The aim is to find the pressure that brings the density of LiNiO2 (R-3m) to 4.760 g/cm³, within 0.020 g/cm³. Each run is a MACE-MPA-0 calculation in MACE 0.3.16. For reference, the available settings are 0, 2, 4 and 8 GPa, and no others.

Starting at 0 GPa, the calculation gives 4.653 g/cm³. It is known that pressure raises the density. With the current value too low, the next setting to try is 4 GPa, which yields 4.835 g/cm³. A linear estimate from the last two runs puts the target near 2.4 GPa. The closest setting that can be used is 2 GPa, and it gives 4.752 g/cm³. That is close enough to the target of 4.760 g/cm³, and the search stops here.